Calculations with PBEsol in VASP were used to find the strain along [010] under uniaxial stress at which AlGaIn8As10 (Cm) attains a volume per atom of 27.197 Å³, within 0.020 Å³. Results can be obtained at -2, -1, 0, +1 and +2 %, and at no other settings.

A first run was made at 0 % and gave 27.084 Å³. The result up to this point was too low. This, together with the fact that stretching a crystal usually gives it more volume, led to +1 % being calculated next, and 27.202 Å³ was obtained. The target of 27.197 Å³ was thus met within the tolerance, and no further runs were made. By interpolation between the runs, a value of exactly 27.197 Å³ would be reached at about +0.96 %.